Finding the pressure that gives AgInTe2 (I-42d) a chosen density

The aim here is to find the pressure that gives AgInTe2 (I-42d) a density of 5.89 g/cm³, within 0.01 g/cm³. All runs use r2SCAN, in the unnamed code. The calculations cover only the settings 0, 0.5, 1, 1.5 and 2 GPa.

The first run, at 0 GPa, gives 5.82 g/cm³.

The next run uses 0.5 GPa and gives 5.89 g/cm³. This choice follows from the last result, which was too low, and from the fact that pressure raises the density. With this, the target is reached. Two runs were needed in total.